Calculations with PBE in VASP were performed for one candidate at a time, to identify which of 14 crystals that contain fluorine has a maximum zone-centre phonon frequency without LO shift of 203.6 cm⁻¹ within 30.0 cm⁻¹.

For all candidates, the mean atomic mass is already known and is given in the following table.

| candidate | mean atomic mass (u) |
|---|---|
| SnClF (P4/nmm) | 58 |
| KAgSnF6 (F-43m) | 42 |
| NaMgF3 (cubic perovskite) | 21 |
| Rb2BrF (P4/mbm) | 67 |
| Ag2SiF6 (Fm-3m) | 40 |
| CoF2 (rutile) | 32 |
| BaSnF6 (R-3) | 46 |
| BeF2 (P3_121) | 16 |
| TlF (zinc blende) | 112 |
| Na2LiF3 (P-3m1) | 18 |
| LiAgF2 (P3m1) | 38 |
| Cs2NaLaF6 (Fm-3m) | 54 |
| SrBIF4 (F-43m) | 43 |
| RbScF4 (P4/mbm) | 34 |

Among crystals that contain fluorine, a higher mean atomic mass has mostly gone with a lower maximum zone-centre phonon frequency without LO shift in earlier results, and the selection was made accordingly. For Na2LiF3, the first candidate, the calculated maximum zone-centre phonon frequency without LO shift is 475.1 cm⁻¹. This is above the target, so a crystal with a higher mean atomic mass was chosen next: SrBIF4, whose mean atomic mass is 43 u. It gives 986.7 cm⁻¹. SrBIF4 moved the result away from the target. The mean atomic mass thus does not fully govern the outcome, and the search was continued. Since the value exceeds the target, TlF was taken next because of its higher mean atomic mass of 112 u. The result is 137.0 cm⁻¹. The value lies below the target. Rb2BrF, whose mean atomic mass is lower at 67 u, was calculated next and gives 208.0 cm⁻¹. With this result within the tolerance, the search is complete. It required four runs.